Searching among crystals of space group P6_3/mmc for a crystal with a chosen formation energy

Among 13 crystals of space group P6_3/mmc, one with a formation energy of -2.31 eV/atom within 0.08 eV/atom is sought. The calculations use PBEsol in VASP 6.6.1, one candidate at a time. From earlier calculations, mean nearest-neighbour distance is already known for each candidate:

```
candidate,mean nearest-neighbour distance (Å)
Mn3Ge,2.48
Ti3GeC2,2.20
Zr2RuSi,2.71
InCuAu,2.67
Ag2AuSn3,2.80
Ta3C2,2.16
ZnAl3,2.78
Zr2HfN3,2.26
BaCO3,1.59
MnNiSn,2.55
La3Ag,3.24
Zn3Pt2,2.54
Zr3C2,2.26
```

Among crystals of space group P6_3/mmc, a larger mean nearest-neighbour distance has mostly gone with a higher formation energy in earlier results, and the choice here follows this.

Starting with Zr3C2, the calculation gives -0.78 eV/atom.

Since the result is too high, BaCO3 is chosen next for its smaller mean nearest-neighbour distance of 1.59 Å, and it gives -2.26 eV/atom.

That matches -2.31 eV/atom closely enough, so the search stops after two runs.